For Sn2Se3S (P3m1), the mean nearest-neighbour distance should be 2.668 Å, within 0.002 Å. Which pressure gives this? SevenNet-0+D3(BJ) calculations in SevenNet are used to find out. The choice of setting is limited to 0, 1.5, 3, 4.5 and 6 GPa.

At 0 GPa, the first run gives 2.690 Å. The value so far is too high. We know that pressure usually brings the atoms closer together. So the next setting is 3 GPa. It gives 2.668 Å. The value lies within the tolerance, so we stop.